Which strain along [111] under uniaxial stress gives Si3SnC4 (P-43m) the wanted maximum zone-centre phonon frequency without LO shift

For Si3SnC4 (P-43m), the strain along [111] under uniaxial stress is varied until the maximum zone-centre phonon frequency without LO shift comes within 1.00 cm⁻¹ of 791.77 cm⁻¹. All runs use LDA in the unnamed plane-wave code. No setting other than -1.6, -0.8, 0, +0.8 and +1.6 % is open for a run.

The search starts at −0.8 %. The result there is 806.07 cm⁻¹. The value is above the target. A second run at −1.6 % is needed to find the direction. It gives 811.34 cm⁻¹. A linear estimate from the last two runs puts the target near +1.37 %. The run is made at +1.6 %, the closest available setting. The result is 791.18 cm⁻¹. This lies close enough to the target of 791.77 cm⁻¹. The search stops after three runs.